**CoTe (NiAs type): biaxial strain in the (0001) plane required for a target Fermi velocity**

The question is at which biaxial strain in the (0001) plane the Fermi velocity of CoTe (NiAs type) reaches 3.613 ×10⁵ m/s, within 0.006 ×10⁵ m/s. Calculations with PBE+SOC in GPAW 26.7.0 answer it. Before these calculations, the structures were relaxed with PBE. No settings other than -1.5, -0.75, 0, +0.75 and +1.5 % were accessible to the calculations.

The initial run at 0 % yields 3.574 ×10⁵ m/s.

This is too low, and a single run does not show which way to go, so a second run is made at -1.5 %. It gives 3.443 ×10⁵ m/s.

A straight line through the last two runs reaches the target at about +0.45 %. The nearest available setting, +0.75 %, gives 3.612 ×10⁵ m/s.

This falls within the tolerance, which concludes the search.

All runs are collected in the table below, in chronological order.

| strain (%) | mean Fermi velocity (×10⁵ m/s) |
|---|---|
| 0 | 3.574 |
| -1.5 | 3.443 |
| 0.75 | 3.612 |